# Finding a target formation energy within crystals of space group P2/m

Here I try to find, out of 14 crystals of space group P2/m, one whose formation energy is −2.0183 eV/atom within 0.1000 eV/atom. Each candidate is calculated separately with r2SCAN in GPAW.

I already have the mean atomic mass for every candidate, as listed here.

```
candidate	mean atomic mass (u)
SiSn3O8	43
TaW3Si8	80
Ta5W3	182
BaTiF6	37
NbMo	94
TiMo7	90
NbW3Si8	72
Mg2ZnCd3O6	46
InAgAu2Sn4	136
Ti3TaNb2C6	49
Ti4Si3Ge	44
VW3Si8	69
Nb2O5	38
Zr3HfSn4S16	60
```

Earlier results for crystals of space group P2/m show that those with a higher mean atomic mass mostly have a higher formation energy. I used this to choose among the candidates.

The first candidate is BaTiF6, with a formation energy of −3.4236 eV/atom. Since the value is below the target, I choose TiMo7, whose mean atomic mass is higher at 90 u. Its result is −0.0724 eV/atom. The last two results, joined by a straight line, suggest a mean atomic mass of about 59 u. I take Zr3HfSn4S16 (60 u) as the nearest candidate left and get −1.1129 eV/atom. The result is too high. I move to a lower mean atomic mass and try SiSn3O8 (43 u), which gives −2.0216 eV/atom. The target is met by SiSn3O8, at −2.0216 eV/atom, after four runs.